Goal of this workflow: a lattice parameter c of 7.41 Å (within 0.01 Å) for SrZrAl2O6 (P4/mmm), reached by adjusting the pressure. Each run is a SevenNet-0 calculation in SevenNet 0.13.0. The set of settings that can be run is fixed to 0, 3, 6 and 9 GPa.

To begin, we calculate at 6 GPa. The result is 7.38 Å.
The current result is too low. It is known that pressure usually shortens the lattice parameters, so the search continues with 0 GPa. This gives 7.45 Å.
The last two results, joined by a straight line, point to about 3.4 GPa. Running at the nearest available setting, 3 GPa, gives 7.41 Å.
That is close enough to 7.41 Å, and the search ends after three runs.